### Locating a target longitudinal speed of sound within crystals that contain boron

Objective: identify which of 14 crystals that contain boron has a longitudinal speed of sound of 2.401 km/s, within 0.200 km/s. The longitudinal speed of sound is calculated for one candidate at a time with SevenNet-0 in SevenNet. For each candidate, the volume per atom from earlier calculations is as follows.

```
candidate           volume per atom (Å³)
TaB2 (P6/mmm)                      9.258
B2PN (I-42d)                       8.409
BN (zinc blende)                   5.927
AlB4As4N (R3m)                    13.354
GaBP2 (R3m)                       15.630
Al4BSbAs4 (Imm2)                  22.272
MgCdB4C4 (P2/m)                   10.336
Mg2Ni3B (R-3m)                    11.840
Sc9InSn2B3 (P-3m1)                20.429
Ba2ZnB6O12 (R-3)                  12.050
InBSbAs (Pm)                      22.902
TlCu2BSe4 (I-4)                   21.707
Al3BAs2P2 (Pm)                    19.411
VMnAlB2 (Amm2)                     9.664
```

The choice is guided by earlier results for crystals that contain boron: in these, the longitudinal speed of sound is mostly lower where the volume per atom is larger.

Starting with GaBP2, the calculation yields a longitudinal speed of sound of 6.330 km/s. Above target. Selecting a larger volume per atom: InBSbAs, volume per atom 22.902 Å³, result 2.443 km/s. This is the crystal that was looked for. No further candidates are examined.